Using SIESTA at the LDA level, we looked for a crystal among 8 crystals that contain sodium whose Fermi velocity is 3.714 ×10⁵ m/s, within 0.100 ×10⁵ m/s, one calculation at a time. Previous calculations provide the mean nearest-neighbour distance for every candidate, listed below.

```
candidate          mean nearest-neighbour distance (Å)
NaGe2 (CdI2 type)                               2.6654
NaInO (P4/mmm)                                  2.2520
NaAu (Fd-3m)                                    2.8880
NaIn (Fd-3m)                                    3.1087
NaLi2Pb (Heusler)                               2.9582
Na2InPb (F-43m)                                 3.2142
NaPd (Fd-3m)                                    2.7816
NaGaTeSe (R3m)                                  2.7329
```

For crystals that contain sodium, earlier results show that a larger mean nearest-neighbour distance mostly goes with a higher Fermi velocity. The choice of candidate follows this.

First up is Na2InPb: its Fermi velocity comes out at 6.801 ×10⁵ m/s. Above the target, hence a smaller mean nearest-neighbour distance: NaGaTeSe, with 2.7329 Å, gives 3.726 ×10⁵ m/s. The search ends with NaGaTeSe, which gives 3.726 ×10⁵ m/s, after two runs in all.